### Selecting a crystal by minimum direct gap from crystals of space group R3

Among 15 crystals of space group R3, we look for one whose minimum direct gap equals 2.40 eV, within 0.07 eV, calculating one candidate after another with PBE in CP2K. The table below lists the known mean atomic mass for every candidate.

```
candidate   mean atomic mass (u)
YGa2InO6                    43.9
KLiNbSbO6                   35.7
ScInO3                      41.6
NbAgWO6                     53.4
AlGa5N6                     38.3
LiTaNbAgO6                  48.5
LiNbWO6                     42.2
MgCdSn2O6                   47.0
ScAl2GaO6                   26.5
YGa3O6                      39.4
Li2TaAsO6                   36.6
BaZrFe2O6                   43.6
ScAlGaBiO6                  44.7
Hf3Ge3N8                    61.8
LiNbAgSbO6                  42.5
```

For crystals of space group R3, earlier results indicate that the mean atomic mass and the minimum direct gap mostly move in opposite directions. The search therefore picks candidates by their mean atomic mass.

For the first candidate, ScAl2GaO6, the calculation yields a minimum direct gap of 4.46 eV.

Too high, so we turn to ScAlGaBiO6, whose mean atomic mass of 44.7 u is higher. It gives 2.98 eV.

A straight line through the last two results puts the target at a mean atomic mass of about 51.8 u. Of the remaining candidates, NbAgWO6 comes nearest (53.4 u) and gives 2.12 eV.

Joining the last two results by a straight line gives a mean atomic mass of roughly 50.6 u. We take LiTaNbAgO6 (48.5 u), the nearest candidate left, and obtain 2.39 eV.

The search therefore ends with this crystal as the one sought.